# Finding a target formation energy among crystals that contain selenium

Goal: a formation energy of -0.58 eV/atom, to within 0.01 eV/atom. The candidates are 11 crystals that contain selenium. PBE+D3 calculations in SIESTA are run for one at a time.

Each candidate comes with a known mean atomic mass:

```json
[
  {"candidate": "MgZn3Se4", "structure": "Cm", "mean atomic mass (u)": 67.0},
  {"candidate": "MgHgSe2", "structure": "P3m1", "mean atomic mass (u)": 95.7},
  {"candidate": "HgCdSe2", "structure": "P3m1", "mean atomic mass (u)": 117.7},
  {"candidate": "In3Sb3Te8Se", "structure": "Cm", "mean atomic mass (u)": 120.6},
  {"candidate": "Cd7Se2S5", "structure": "I-4m2", "mean atomic mass (u)": 78.9},
  {"candidate": "Zn5CdSeS5", "structure": "P3m1", "mean atomic mass (u)": 56.5},
  {"candidate": "Ba2H3Se6N", "structure": "P-62m", "mean atomic mass (u)": 63.8},
  {"candidate": "InSe", "structure": "R3m", "mean atomic mass (u)": 96.9},
  {"candidate": "In4TeSe2S", "structure": "P3m1", "mean atomic mass (u)": 97.1},
  {"candidate": "Ga4TeSe2S", "structure": "P3m1", "mean atomic mass (u)": 74.6},
  {"candidate": "Cd5SnSe4S2", "structure": "P3m1", "mean atomic mass (u)": 88.4}
]
```

A rule from earlier results applies to crystals that contain selenium. Those with a higher mean atomic mass mostly have a higher formation energy. So the mean atomic mass guides the choice.

1. The search begins with Ba2H3Se6N. It gives -0.60 eV/atom.
2. Too low. We move to a higher mean atomic mass and pick MgZn3Se4 (67.0 u). The result is -0.79 eV/atom.
3. MgZn3Se4 did not follow the trend. Its result lies further from the target. Clearly mean atomic mass is only part of the picture. The search goes on. Since the result lies below the target, Cd5SnSe4S2 comes next, with a higher mean atomic mass of 88.4 u. Its value is -0.58 eV/atom.

The result matches -0.58 eV/atom within the tolerance. The search among the crystals stops here.